At which biaxial strain in the (001) plane does the mean nearest-neighbour distance of AlGaIn2Sb4 (Amm2) reach 2.714 Å, within 0.001 Å? Calculations with r2SCAN in VASP 6.6.1 answer this. Only the values -0.5, 0, +0.5 and +1 % can be sampled in the calculations.

We start at 0 %. The result is 2.719 Å.

The value is too high at this point. We moved to −0.5 %, since stretching a crystal usually moves its atoms apart. The new value is 2.714 Å.

The result is within the tolerance, so the search stops. In total we made two runs.